Selecting a crystal from the crystals that contain tellurium by its elastic constant C12

To find a crystal among 13 crystals that contain tellurium with an elastic constant C12 of 19.0 GPa (within 1.0 GPa), candidates were calculated one after another at the PBE+D3(BJ) level using CP2K 2026.2.

From earlier calculations, the volume per atom is available for all candidates. These values are listed below.

```
candidate,volume per atom (Å³)
LiAlTe2 (R3m),28.4
AgTe (zinc blende),30.9
LiAgTe (half-Heusler),23.0
Ga2TeSe (P-3m1),27.7
LaInTe3 (P3m1),37.5
Cd4TeSe2S (P3m1),29.6
Zn3TeSe2 (P-3m1),20.2
CdHgTeS (P-4m2),30.3
LiInTe2 (I-42d),32.0
In2Te5 (I4/m),34.0
Cd3TeSe2 (P-3m1),24.5
GaInTe2 (R3m),32.9
Bi2TeO2 (I4/mmm),20.4
```

In earlier results for crystals that contain tellurium, crystals with a larger volume per atom mostly had a lower elastic constant C12, which guides the selection here.

A first calculation for In2Te5 gives 6.9 GPa.

Being too low, this led us to a candidate with a smaller volume per atom, namely CdHgTeS (30.3 Å³), for which the calculation gives 30.1 GPa.

A linear estimate from the last two results places the target near a volume per atom of 32.1 Å³. The closest remaining candidate is LiInTe2, with 32.0 Å³. It gives 23.5 GPa.

On a linear estimate, the target should be met at a volume per atom near 33.2 Å³. GaInTe2, with a volume per atom of 32.9 Å³, is the nearest of the remaining crystals and gives 17.1 GPa.

The search therefore concludes without finding a suitable crystal. According to the guiding rule and the values obtained so far, the volume per atom of the wanted crystal should lie between 32.0 Å³ and 32.9 Å³, but every untried candidate lies outside this window. The nearest value, 17.1 GPa, was found for GaInTe2.